### Finding the biaxial strain in the (110) plane that gives GeO2 (rutile) a chosen density

For GeO2 (rutile), the biaxial strain in the (110) plane is sought at which the density comes to 5.97 g/cm³ (within 0.01 g/cm³). The runs use rigid-ion Morse in LAMMPS. Runs are possible only at the following settings: 0, +0.75, +1.5 and +2.25 %.

The first run, at +0.75 %, gives 6.09 g/cm³. So far the value is too high, and stretching a crystal usually lowers its density. Hence the next run uses +1.5 %. Result: 6.03 g/cm³. The last two runs give a linear estimate of about +2.25 %. At +2.25 %, the nearest available setting, the result is 5.97 g/cm³. The target 5.97 g/cm³ is met within the tolerance, and the search ends.